# Reaching a target density in Ta2C (CdI2 type) by adjusting the biaxial strain in the (0001) plane

Which biaxial strain in the (0001) plane gives Ta2C (CdI2 type) a density of 15.28 g/cm³, within 0.02 g/cm³? Calculations with PBEsol, carried out in GPAW, settle this. Runs can be carried out at -1.5, -1, -0.5 and 0 %, and at no other setting.

The search begins at 0 %, which yields 15.17 g/cm³. Because stretching a crystal usually lowers its density, the search can respond to a value that is too low in a definite way. It continues with -0.5 %. That run gives 15.28 g/cm³. This result is within the tolerance. No further run is needed.